Question: at what share of Mo replaced by W does the Poisson's ratio of AlMo4S8 (F-43m) reach 0.3740, within 0.0030? I answered this with SevenNet-l3i5 calculations in SevenNet. The setting can only take the values 25, 50, 75 and 100 %.

At 100 % the result is 0.3398.

Result of the first run is too low, and it was taken at the outermost setting. The search therefore continues on the only side left, with 50 %, giving 0.3728. This meets the target within the tolerance. Total: two runs.